## Searching crystals of two elements for a target density of states near the Fermi level

We sought, among 11 crystals of two elements, one with a density of states near the Fermi level of 0.640 states/eV per atom, within 0.030 states/eV per atom. The density of states near the Fermi level was calculated for one candidate at a time, using RPBE in Quantum ESPRESSO. For each candidate, the table below lists the mean nearest-neighbour distance from earlier calculations.

```
candidate            mean nearest-neighbour distance (Å)
FeRh (CsCl type)                                   2.635
MnCo (CsCl type)                                   2.493
FeB4 (Pnnm)                                        1.768
WP (wurtzite)                                      2.407
NbN (WC type)                                      2.243
Ta3Hg (Cu3Au type)                                 2.986
MgRh (CsCl type)                                   2.732
ScNi2 (cubic Laves)                                2.615
LuS (zinc blende)                                  2.599
MoN (WC type)                                      2.193
TiC (rock salt)                                    2.177
```

Among crystals of two elements, a larger mean nearest-neighbour distance has mostly gone with a higher density of states near the Fermi level in earlier results. The search was guided by this relation.

The first candidate, NbN, gives a density of states near the Fermi level of 0.110 states/eV per atom. With the value below the target, we turned to MgRh, whose mean nearest-neighbour distance is larger at 2.732 Å, giving 0.643 states/eV per atom. With this result within the tolerance, the crystal meets the target of 0.640 states/eV per atom, and no further candidates were examined.